**Finding the biaxial strain in the (0001) plane at which KAlSiO4 (P6_3) reaches a target minimum direct gap**

To locate the biaxial strain in the (0001) plane at which KAlSiO4 (P6_3) attains a minimum direct gap of 4.39 eV within 0.02 eV, we performed PBE calculations in SIESTA at several settings. The setup permits computations at -2, -1, 0, +1 and +2 %, and no further settings are included in the series.

The search opens with a run at +1 %, which gives 4.50 eV. The first value is above the target, and to learn which direction to take, we perform a second run at -1 %, where the result is 4.68 eV.

From a straight line through the last two points, the target should lie at about +2.2 %. The closest setting that can be used is +2 %, which yields 4.40 eV. The target of 4.39 eV is thus met within the tolerance, which concludes the search.